Finding the strain along [010] under uniaxial stress at which NiRuWMo (Pmm2) reaches a target Fermi velocity

Target: a Fermi velocity of 3.41 ×10⁵ m/s for NiRuWMo (Pmm2), within 0.01 ×10⁵ m/s. Setting to vary: strain along [010] under uniaxial stress. Each value is calculated with AM05 in SIESTA 5.4.2. The available settings are -1.6, -0.8, 0, +0.8 and +1.6 %. No other values can be run.

We start at 0 %. The result is 3.48 ×10⁵ m/s. The result lies above the target. To see which way to move, we run at -0.8 %. The value there is 3.44 ×10⁵ m/s. The linear estimate from the last two runs is about -1.40 %. We take -1.6 %, the closest available setting. The result is 3.40 ×10⁵ m/s. That is close enough to 3.41 ×10⁵ m/s. We stop here.